The task is to find, among 11 crystals of space group P6/mmm, a crystal whose density is 12.9 g/cm³ within 0.3 g/cm³. Each candidate is calculated in turn with RPBE, using VASP.

For every candidate the mean atomic mass is known beforehand, as listed here.

```
candidate  mean atomic mass (u)
Te                          128
Pd                          106
YSi2                         48
Cd                          112
In                          115
ScSi2                        34
Hf                          178
Sb                          122
Zr                           91
Sc                           45
BaSn5                       122
```

Previous results for crystals of space group P6/mmm suggest that a higher mean atomic mass generally accompanies a higher density. The choice of candidate is guided by this.

For the first candidate, Zr, we obtain a density of 6.4 g/cm³. Too low, so a higher mean atomic mass is wanted. We take Hf (178 u), which yields 13.0 g/cm³. This crystal is therefore the one we wanted, found after two runs.